Here the question is which of 10 crystals that contain germanium reaches a bulk modulus of 55 GPa within 4 GPa, answered by calculating one candidate at a time with PET-OMAD-S in UPET 0.3.1. For reference, the table below lists the volume per atom of all candidates, taken from earlier calculations.

| candidate | volume per atom (Å³) |
|---|---|
| Si5Ge5PbC (Cm) | 20.5 |
| GeSn2TeSe3 (Cm) | 26.1 |
| SrGeTeS6 (P-31c) | 24.4 |
| V2WGe6 (C222) | 14.4 |
| TiPtSiGe (Pmn2_1) | 15.7 |
| Cd2SiGeP4 (I-4) | 21.5 |
| TiPdGe (half-Heusler) | 17.0 |
| Si3Ge3N8 (R-3m) | 9.1 |
| Ge3Te2S (P-3m1) | 23.4 |
| Si2Ge3Sn3 (Pmm2) | 26.2 |

Since, for crystals that contain germanium, a larger volume per atom has mostly been found together with a lower bulk modulus, this trend served as a guide for the choice.

The search opens with Si5Ge5PbC, whose bulk modulus comes out at 77 GPa. The value lies above the target. The search therefore moves to Cd2SiGeP4, whose volume per atom of 21.5 Å³ is larger, and obtains 76 GPa. As the value is above the target, SrGeTeS6 is chosen next for its larger volume per atom of 24.4 Å³, and it gives 49 GPa. A straight line through the last two results puts the target at a volume per atom of about 23.8 Å³. Of the remaining candidates, Ge3Te2S comes nearest (23.4 Å³) and gives 57 GPa. This crystal is therefore the one sought, and the search ends here.